Calculations with r2SCAN+D3(BJ) in VASP were performed for one candidate at a time, in order to identify among 9 crystals that contain bismuth one whose band gap is 2.2 eV, within 0.1 eV.

The following table gives the formation energy of the candidates, taken from earlier calculations.

\begin{tabular}{lrr}
\hline
candidate & structure & formation energy (eV/atom) \\
\hline
BiSI & Pnma & -0.649 \\
Bi4Te3Se3 & C2/m & -0.342 \\
Bi4Sb2Te3Se4S2 & P-1 & -0.298 \\
AuBiH4 & Cmmm & 0.482 \\
InBi2SbS6 & Cm & -0.466 \\
Bi2S3 & C2/m & -0.421 \\
In2BiSbTe6 & Pm & -0.290 \\
BiSb2AsS6 & Cm & -0.297 \\
SrBi2S6 & P-31m & -0.457 \\
\hline
\end{tabular}

In the search, use was made of the tendency, seen in earlier results for crystals that contain bismuth, of a higher formation energy to go mostly with a smaller band gap.

The calculation for Bi2S3, taken first, gave 1.0 eV. Too low a result led to the choice of a crystal with a lower formation energy, namely BiSI (-0.649 eV/atom), which yielded 2.1 eV. This crystal is thus the one that was looked for, and no further candidates were calculated.